### Selection of zinc vacancies by defect formation energy

This memo describes a search among 12 zinc vacancies for one with a defect formation energy of 3.1 eV, within 0.1 eV. Candidates are calculated one by one with PBEsol in VASP.

The table below lists the outward shift of the neighbours of each candidate, as known from earlier calculations.

```
candidate,crystal structure,defect,mean outward shift of neighbours (Å)
Zn3BeS4,R3m,"Zn vacancy (site 2 of 3), cell of 31 atoms",-0.108
Zn4SiSnO8,I-4,"Zn vacancy, cell of 27 atoms",0.096
ZnSiN2,P3m1,"Zn vacancy, −0.75% biaxial strain in the (0001) plane, cell of 35 atoms",-0.015
Zn3BeO4,I-42m,"Zn vacancy (site 1 of 2), cell of 31 atoms",0.219
MgZnTe2,P3m1,"Zn vacancy, cell of 35 atoms",-0.105
ZnCdSeS,Pmc2_1,"Zn vacancy, cell of 31 atoms",-0.103
Zn5CdO6,R3,"Zn vacancy (site 1 of 3), cell of 23 atoms",0.247
Mg3Zn4SeS6,Cm,"Zn vacancy (site 1 of 4), cell of 27 atoms",-0.027
Zn4CdTe4Se,R3m,"Zn vacancy (site 1 of 4), cell of 29 atoms",-0.175
CaZn2SbAs,P3m1,"Zn vacancy (4-fold site), cell of 29 atoms",-0.193
Zn2CdHgS4,P3m1,"Zn vacancy (site 2 of 2), cell of 31 atoms",-0.034
MgZnCd2O4,Amm2,"Zn vacancy, cell of 31 atoms",0.351
```

For zinc vacancies, earlier results indicate that the defect formation energy is mostly higher where the outward shift of the neighbours is larger. This trend is used to select the next candidate. Starting with the Zn vacancy in MgZnCd2O4, the calculation yields a defect formation energy of 5.9 eV. Since the result exceeds the target, the next candidate should have a smaller outward shift of the neighbours. This is the Zn vacancy in ZnSiN2 (-0.015 Å), which gives 3.1 eV. The crystal sought has thus been found after two runs.